# Screening of crystals of three elements for a given maximum zone-centre phonon frequency without LO shift

We ask which of 12 crystals of three elements has a maximum zone-centre phonon frequency without LO shift of 155.04 cm⁻¹, within 20.00 cm⁻¹. We compute the maximum zone-centre phonon frequency without LO shift for one candidate at a time with r2SCAN in the unnamed plane-wave code.

The following table lists the mean nearest-neighbour distance of every candidate from earlier calculations.

| candidate | mean nearest-neighbour distance (Å) |
|---|---|
| TiTaC (P3m1) | 2.15 |
| Sr3Si2As4 (C2/c) | 2.61 |
| VMoC (P3m1) | 2.05 |
| KInSe2 (R-3m) | 2.92 |
| Li4HN (I4_1/a) | 1.94 |
| RbAgSe (half-Heusler) | 3.12 |
| LaGaO3 (R-3c) | 2.07 |
| Al2RhMo (P4/mmm) | 2.64 |
| Zr3HfO8 (C222) | 2.07 |
| ThFe2Si2 (I4/mmm) | 2.44 |
| WMoN2 (P6_3/mmc) | 2.17 |
| Ba2SrF6 (P-3m1) | 2.58 |

The choice of candidates follows a trend in earlier results for crystals of three elements. There, a larger mean nearest-neighbour distance mostly comes with a lower maximum zone-centre phonon frequency without LO shift. Our first candidate, ThFe2Si2, yields 422.21 cm⁻¹. This exceeds the target. The next candidate has a larger mean nearest-neighbour distance. We choose KInSe2, with 2.92 Å, which yields 191.33 cm⁻¹. By a linear estimate, the target corresponds to a mean nearest-neighbour distance of about 3.00 Å. RbAgSe, at 3.12 Å, is the nearest remaining choice. It yields 149.30 cm⁻¹. This lies within the tolerance, so this crystal is the one looked for.